Using PET-OMat-S in UPET, we calculate the elastic constant C33 of 14 crystals that contain copper, one at a time, until we find one at 57 GPa within 8 GPa.

Here are the values of volume per atom for the candidates, known from earlier calculations.

```
candidate,volume per atom (Å³)
Co6Ni5Cu (P3m1),10.9
CdCuS2 (R3m),21.5
AlGaCu2Te4 (I-4),28.1
MnGaCu2Te4 (I-4),27.9
AlCoCu2 (R3m),12.3
CuAu2Pt3Sn6 (P-3m1),21.5
Nb2Cu3 (I4/mmm),14.7
MgCdCu4Sn2S8 (P-42m),21.4
Al2Cu (P4/mmm),16.3
CuAsTe2 (P-4m2),28.9
VGaCu2Se4 (I-4),22.5
Al3NiCuRu (P4mm),13.0
CuAuAs (P4/nmm),17.2
AlCoCu2 (P3m1),12.3
```

We can use what earlier results tell us about crystals that contain copper. In these, the ones with a larger volume per atom mostly have a lower elastic constant C33, and this steers the search.

Starting with Nb2Cu3, we find an elastic constant C33 of 203 GPa. We are too high, which points to a crystal with a larger volume per atom. With 22.5 Å³, VGaCu2Se4 fits, and it gives 80 GPa. That is too high, so next we take a crystal with a larger volume per atom: MnGaCu2Te4, whose volume per atom is 27.9 Å³. It gives 60 GPa. That makes this crystal the one we wanted, and the search is done.